The following question is considered: which of 9 gallium vacancies has a defect formation energy of 2.426 eV, within 0.040 eV? The defect formation energy is obtained with rev-vdW-DF2 in VASP 6.6.1, one candidate after another.

Earlier calculations provide the maximum shift of a host atom for every candidate. These values are collected in the following table.

| candidate | crystal structure | defect | max. shift of a host atom (Å) |
|---|---|---|---|
| Ga8Te2Se3S3 | P1 | Ga vacancy (site 5 of 8), cell of 31 atoms | 1.20 |
| GaBS2 | P-6m2 | Ga vacancy, cell of 31 atoms | 1.17 |
| Ga4Se3S | P3m1 | Ga vacancy (site 1 of 8), cell of 47 atoms | 2.23 |
| GaIn3Se2S2 | R3m | Ga vacancy, +2.4% biaxial strain in the (0001) plane, cell of 31 atoms | 1.23 |
| Ga2TeSe | P-6m2 | Ga vacancy (next to 1 Ga and 3 Se), cell of 31 atoms | 0.76 |
| Al2GaBN4 | Pm | Ga vacancy, cell of 31 atoms | 0.15 |
| GaInSe2 | P3m1 | Ga vacancy (site 2 of 2), cell of 31 atoms | 1.14 |
| GaInS2 | P6_3mc | Ga vacancy, cell of 31 atoms | 1.18 |
| Ga3InS4 | P3m1 | Ga vacancy (site 2 of 3), cell of 31 atoms | 0.69 |

The selection makes use of the observation, from earlier results for gallium vacancies, that a larger maximum shift of a host atom is mostly accompanied by a lower defect formation energy.

The calculation is first performed for the Ga vacancy in GaInSe2, yielding a defect formation energy of 2.218 eV.

To raise the result, a crystal with a smaller maximum shift of a host atom is required, and the Ga vacancy in Ga2TeSe, with 0.76 Å, is selected. It gives 2.409 eV.

The target of 2.426 eV is met within the tolerance, and the search among the crystals ends here.